Finding the share of S replaced by Se at which SnS (Pnma) reaches a chosen band gap

Suppose we need SnS (Pnma) with a band gap of 0.75 eV, within 0.01 eV. Which share of S replaced by Se achieves this? Calculations with rev-vdW-DF2 in VASP 6.6.1 will tell. Calculations are available only at the following settings: 0, 37.5, 62.5, 87.5 and 100 %.

To start, we try 100 %, which gives 0.51 eV. Here the first result is too low, and it came from an extreme setting. That leaves settings on one side only. Taking 62.5 % next, we obtain 0.71 eV. Still short of the target, so we continue to 37.5 %, which gives 0.74 eV. We have reached the target of 0.75 eV within the tolerance, so we stop.